For CuAg2Sn (P2_1/m), the biaxial strain in the (010) plane giving a density of 9.60 g/cm³ (within 0.01 g/cm³) is determined by a series of r2SCAN runs in VASP. Calculations are available for -2.25, -1.5, -0.75 and 0 % only.

At 0 %, the first run yields 9.54 g/cm³.

It is known that stretching a crystal usually lowers its density. As the current value is too low, −0.75 % is run next and gives 9.60 g/cm³.

This is within the tolerance, and the search is ended.